The longitudinal speed of sound as a search criterion across crystals that contain boron

Target: a longitudinal speed of sound of 7.75 km/s, within 0.10 km/s. Candidates: 11 crystals that contain boron. Method: PET-OMat-S in UPET, one candidate per run.

We already know the mean atomic mass of all candidates. The table shows it.

```
candidate  structure  mean atomic mass (u)
AlInBSb3          Cc                    86
Al6GaBP8          P1                    31
Ni2BC           C2/m                    35
AlGa2B3N6         Cm                    24
Fe2CoNiB4         Pm                    34
Al8Ge5B         R-3m                    42
B3BiSbAs        P3m1                    73
InBP2            R3m                    47
In2BSbAs2       Imm2                    85
Li4GaBSb2       R-3m                    44
Fe2NiPdB2         Cm                    50
```

In earlier results for crystals that contain boron, a lower longitudinal speed of sound mostly comes with a higher mean atomic mass. Candidates are chosen with this in mind.

A first calculation, for B3BiSbAs, gives 5.38 km/s. Since the value is too low, we try Li4GaBSb2. Its mean atomic mass of 44 u is lower. The result is 3.59 km/s. Li4GaBSb2 breaks the rule of thumb. Its result lies further from the target. Other factors besides mean atomic mass matter. The search continues. Since the value is too low, we try Al6GaBP8. Its mean atomic mass of 31 u is lower. The result is 7.77 km/s. This crystal matches the target of 7.75 km/s. No further candidates are needed.